The question is at which strain along [111] under uniaxial stress the band gap of CdS2 (Pa-3) reaches 2.018 eV, within 0.006 eV. Calculations with HSE06@PBE in GPAW 26.7.0 answer it. The crystal structures had been relaxed with PBEsol before these calculations. The calculations cover only the settings 0, +1, +2 and +3 %.

At +2 %, the first run gives 2.062 eV. This is above the target. A second run, at +3 %, is needed to find the direction. It gives 2.018 eV. The result is close enough to the target. The search took two runs.